## Finding the biaxial strain in the (0001) plane that gives Ge2As2Te5 (P-3m1) a chosen mean nearest-neighbour distance

At which biaxial strain in the (0001) plane does the mean nearest-neighbour distance of Ge2As2Te5 (P-3m1) come to 2.9725 Å, within 0.0030 Å? The following runs with rev-vdW-DF2 in CP2K 2026.2 settle this. In this workflow the setting can take the values -1.2, 0, +1.2 and +2.4 % and nothing in between.

The first run, at −1.2 %, gives 2.9359 Å.

The next run uses +1.2 %. It was chosen because the value so far is too low and because stretching a crystal usually moves its atoms apart. The result is 2.9657 Å.

Still short of the target after a step in the right direction, we go on to +2.4 %. The result is 2.9806 Å.

The search ends without a setting inside the tolerance. The target of 2.9725 Å falls between the results of +1.2 % and +2.4 %, two neighbouring settings, but neither lands close enough. The better of them is +1.2 %, at 2.9657 Å. Linear interpolation between the two results gives about +1.7 % for the target.